Dependence of the volume per atom of Cu3TeSe2 (P3m1) on biaxial strain in the (0001) plane

The question addressed here is at which biaxial strain in the (0001) plane the volume per atom of Cu3TeSe2 (P3m1) comes to 21.7 Å³ within 0.1 Å³. Calculations with PET-OMat-S in UPET provide the answer. Runs can be carried out at 0, +1, +2 and +3 %, and at no other setting.

The first run, at +2 %, gives 22.0 Å³. It is known that stretching a crystal usually gives it more volume. As the result so far is too high, the search moves to 0 %, where the value is 21.4 Å³. A straight line through the last two runs reaches the target at about +1.0 %. The nearest available setting is +1 %, which gives 21.7 Å³. This value lies within the tolerance of the target, so the search stops here.

The table below collects the runs described above in chronological order.

```
strain (%),volume per atom (Å³)
2,22.0
0,21.4
1,21.7
```